Among crystals that contain oxygen, a crystal with the right effective electron mass

This search aims to find which of 15 crystals that contain oxygen reaches an effective electron mass of 0.25 mₑ, to within 0.06 mₑ. The calculations use PBEsol in Quantum ESPRESSO, one crystal after another. The crystal structures used here had previously been brought to equilibrium with PBE.

What earlier calculations tell us about the minimum direct gap of the candidates is summarised in this table.

| candidate | structure | minimum direct gap (eV) |
|---|---|---|
| Li2CdSiO4 | C222_1 | 2.784 |
| SiGe3O8 | C2 | 3.592 |
| Sr2HfSnO6 | I4/m | 3.804 |
| HfSi2SnO8 | I-4m2 | 2.554 |
| HfGeO4 | P-4m2 | 0.984 |
| Hf2SiPbO8 | I-4m2 | 1.955 |
| MgCO3 | R-3c | 5.569 |
| Sr2ZrHfO6 | Amm2 | 3.838 |
| Na2MgC2O6 | R-3 | 4.489 |
| ZrHfO4 | P-4m2 | 4.295 |
| ZrO2 | fluorite | 3.657 |
| MgSi2SnO7 | C2 | 3.236 |
| LaBO3 | P2_1/m | 4.361 |
| Na2TaNbO6 | R3 | 2.743 |
| TiO2 | C2/m | 2.898 |

Among crystals that contain oxygen, the minimum direct gap and the effective electron mass tend to rise together in earlier results, so a larger minimum direct gap points to a larger effective electron mass. This helps decide where to look.

First in line is Hf2SiPbO8, with a calculated effective electron mass of 0.57 mₑ.

That is too high, so the next candidate should have a smaller minimum direct gap: HfGeO4, with 0.984 eV. It gives 0.24 mₑ.

This is within the tolerance of the target value, so this crystal is the answer.